Problem: at which strain along [001] under uniaxial stress does the transverse strain of InAs (zinc blende) reach 0.32 %, to within 0.07 %? This is answered by calculations with PET-OMAD-S in UPET. The available settings are -2, -1, +1 and +2 %. Runs cannot be performed anywhere else.

Run 1 at +2 %: -0.69 %.

So far the result is too low, and a crystal that is stretched in one direction usually shrinks across it. This points to +1 %, where we obtain -0.35 %.

A linear estimate from the last two runs puts the target near -1.0 %. We take the closest setting, -1 %, and obtain 0.36 %.

That lies within the tolerance, and the search is complete after three runs.